A crystal with the wanted ionisation energy among films with (010) faces

We search 10 films with (010) faces for one with an ionisation energy of 6.200 eV, give or take 0.090 eV, running LDA in SIESTA for one candidate at a time. The structures come from an earlier relaxation with PBE, a different method from the one used here. The band gaps of the candidates come from earlier calculations and are listed below.

| candidate | crystal structure | film | band gap (eV) |
|---|---|---|---|
| GaIn5As6(010) | Cm | 19.5 Å | 0.21 |
| YScN2(010) | C2/m | 8.3 Å | 0.28 |
| Li2AlGaO4(010) | C2/m | 4.3 Å | 1.87 |
| K2TaAgS4(010) | Fddd | 6.8 Å | 2.33 |
| Ge2SiN4(010) | P2_1/m | 6.1 Å | 1.26 |
| ZrHfO4(010) | P2_1/m | 7.2 Å | 3.48 |
| AlGa2SbAs2(010) | Cm | 4.2 Å | 1.49 |
| Li2TaNbO6(010) | Amm2 | 13.3 Å | 3.14 |
| Sc2AlInN4(010) | C2/m | 4.8 Å | 0.27 |
| AlGaTlP3(010) | Imm2 | 8.0 Å | 1.08 |

For films with (010) faces, earlier results link a larger band gap to a higher ionisation energy in most cases. That guides which candidate comes next.

Sc2AlInN4(010) goes first, with an ionisation energy of 3.926 eV. Since the value is too low, we try K2TaAgS4(010), which has a larger band gap (2.33 eV). Result: 5.068 eV. The result lies below the target. Next is ZrHfO4(010), whose band gap is larger (3.48 eV), and it yields 6.188 eV. That matches 6.200 eV, and the search ends with this crystal after three runs.